# Finding the share of Co replaced by Ir that gives Co3RuSi8 (Cmmm) a chosen mean nearest-neighbour distance

For Co3RuSi8 (Cmmm), I searched for the share of Co replaced by Ir that gives a mean nearest-neighbour distance of 2.3305 Å within 0.0060 Å, using calculations with MACE-MPA-0 in MACE. Runs were possible only at 0, 33.3, 66.7 and 100 %, so I had to choose from these values.

My first run, at 33.3 %, gave 2.3529 Å.

Since the result was too high and a single run did not show the direction, I ran a second calculation at 66.7 %, which gave 2.3782 Å.

From a linear estimate based on the last two runs, the target should be at about 4 %. I ran the closest available setting, 0 %, and got 2.3302 Å.

That is close enough to the target of 2.3305 Å, and the search ended after three runs.